Which of 17 crystals of three elements has a mean nearest-neighbour distance of 2.487 Å, within 0.030 Å? This is answered by calculating the mean nearest-neighbour distance of one candidate at a time, with PBEsol in VASP 6.6.1. Below, the candidates are listed with their mean atomic mass, which did not need to be calculated for the search.

```
candidate                  mean atomic mass (u)
LaCuSb2 (P4/nmm)                          111.5
HgSnS2 (P3m1)                              95.9
PdSiGe (P4/nmm)                            69.0
Li4SeS (P4/mmm)                            23.1
AlIn2Sb3 (Cc)                             103.7
AlCuAg2 (P2/m)                             76.6
Li3Fe3Se4 (Cm)                             50.4
Mn5FeGe2 (Amm2)                            59.5
SmAuO3 (cubic perovskite)                  79.1
InFePb (Ima2)                             126.0
Zr3HfSe8 (Amm2)                            90.3
SnPbAs2 (I-42d)                           118.9
ZnIr2B2 (I4/mmm)                           94.3
CsSbI4 (Cmmm)                             127.0
TiAl6Ni (C2/m)                             33.6
LaSiGe (P6_3/mmc)                          79.9
Mg3Sb2P4 (P-43m)                           48.9
```

Earlier results for crystals of three elements show that those with a higher mean atomic mass mostly have a larger mean nearest-neighbour distance. This guides the choice of candidates.

First, PdSiGe is calculated. Its mean nearest-neighbour distance is 2.525 Å. Too high, so the next choice is Mn5FeGe2, whose mean atomic mass is lower (59.5 u). The result is 2.469 Å. This is the crystal that was looked for, found after two runs.